Finding the pressure at which Lu2Ti2O7 (Fd-3m) reaches a wanted volume per atom

This search targets a volume per atom of 11.300 Å³ (within 0.020 Å³) for Lu2Ti2O7 (Fd-3m), varying the pressure. All runs use PBEsol in GPAW. Runs can be performed at 0, 2, 4 and 8 GPa, but not at any intermediate setting.

At 2 GPa, the first result is 11.187 Å³. So far the value is too low. We know that pressure lowers the volume per atom, so the search continues with 0 GPa and obtains 11.294 Å³. That result meets the target of 11.300 Å³ within the tolerance, and we stop after two runs.